A crystal with an electron affinity of 2.7 eV, within a tolerance of 0.1 eV, is sought among 9 films with (100) faces. Calculations are performed one crystal at a time, with PBE in VASP. These calculations start from structures relaxed with a different method, PBEsol.

The following values of band gap were taken from earlier calculations on the candidates.

```
candidate        crystal structure                     film  band gap (eV)
BaBiBrO2(100)                 I4mm                    4.1 Å           2.77
Mg2Si2SO5(100)                   –   12 Å, S at the surface           2.55
Cd2Pb3Te5(100)                C2/m                   12.8 Å           0.69
Li2ScInO4(100)               I-4m2                   10.6 Å           2.63
SiGe(100)                    I-4m2          7.9 Å, H-capped           1.13
GeSnO4(100)                P-42_1m                    9.2 Å           1.68
ZrTiO4(100)                 Pmn2_1                    3.9 Å           4.21
Hf2Ti2SeO7(100)                  –  12 Å, Se at the surface           1.31
AlBN2(100)                  Pmn2_1                    9.9 Å           2.86
```

For films with (100) faces, earlier results indicate that the electron affinity is mostly smaller where the band gap is larger. The candidates are chosen on this basis. Starting with Hf2Ti2SeO7(100), a value of 4.7 eV was obtained. To bring the value down, the search moved to a larger band gap: BaBiBrO2(100), with 2.77 eV, gave 2.7 eV. With this result inside the tolerance, the search among the crystals was concluded after two runs.